I ask which of 8 crystals that contain germanium has an effective hole mass of 2.6 mₑ, within 0.1 mₑ, and calculate the effective hole mass for one candidate at a time with PBEsol in CP2K. For each candidate, the table gives its band gap from earlier calculations.

| candidate | band gap (eV) |
|---|---|
| SiGeSe2S2 (C2) | 1.38 |
| Ti2GePbO6 (P4mm) | 1.38 |
| HfGeO4 (P2_1/m) | 2.92 |
| SiGeSn2O8 (C2/m) | 0.88 |
| Si9Ge2Sn (Cm) | 0.38 |
| GeO2 (Fddd) | 2.98 |
| Ca2GeO4 (P6_3mc) | 2.69 |
| HfGeO4 (P-42_1m) | 2.22 |

For crystals that contain germanium, earlier results show that a larger effective hole mass mostly comes with a larger band gap. This guides my choice among the candidates.

1. Beginning with SiGeSe2S2, I get 1.0 mₑ.
2. The value falls short of the target. Next comes GeO2, with a larger band gap of 2.98 eV, and it gives 2.6 mₑ.

This crystal fits 2.6 mₑ, and it ends the search after two runs.